Task: find the biaxial strain in the (110) plane at which HfWO4 (P4/mmm) has a density of states near the Fermi level of 0.72 states/eV per atom (tolerance 0.01 states/eV per atom). Method: rSCAN, in VASP 6.6.1. All structures were first relaxed with PBEsol. The admissible settings are 0, +1, +2 and +3 %, and no others.

At 0 %, the first run gives 0.63 states/eV per atom.

The starting setting was at one end of the range, and it fell short. Hence only settings on the opposite side are left, and +1 % is tried next, giving 0.68 states/eV per atom.

A straight line through the last two runs reaches the target at about +1.8 %. The nearest available setting is +2 %, which gives 0.74 states/eV per atom.

The target 0.72 states/eV per atom falls between the results for +1 % and +2 %, which are adjacent settings. Both miss the tolerance. Closest: +2 %, at 0.74 states/eV per atom. A straight line between the two results crosses the target near +1.7 %.